This entry searches 8 films with (110) faces for one with an ionisation energy of 5.800 eV, within 0.060 eV. Each candidate is calculated in turn with HSE06 in VASP. Before these calculations, all structures had been relaxed with PBEsol.

The band gap of each candidate comes from earlier calculations and is collected in the following table.

| candidate | crystal structure | film | band gap (eV) |
|---|---|---|---|
| SiGe(110) | zinc blende | 5.9 Å, H-capped | 2.22 |
| AlAs(110) | zinc blende | 10.0 Å | 1.39 |
| InAlN2(110) | I-42d | 6.6 Å | 2.08 |
| ScInN2(110) | P4/mmm | 11.4 Å | 0.91 |
| Al5B2N7(110) | – | 11 Å, B at the surface | 2.48 |
| SnS(110) | rock salt | 8.1 Å | 1.31 |
| HgSe(110) | zinc blende | 10.9 Å | 1.01 |
| ZnSe(110) | zinc blende | 12.0 Å | 2.89 |

The choice here is guided by earlier results for films with (110) faces, where a larger band gap has mostly come with a higher ionisation energy.

The first candidate is SnS(110), and its ionisation energy comes out as 4.919 eV. That is below the target. Next comes InAlN2(110), with a larger band gap of 2.08 eV, and it gives 5.968 eV. That is too high, so the next candidate has a smaller band gap: AlAs(110), with 1.39 eV. It gives 5.813 eV. This is the crystal that was being looked for, so the search ends here.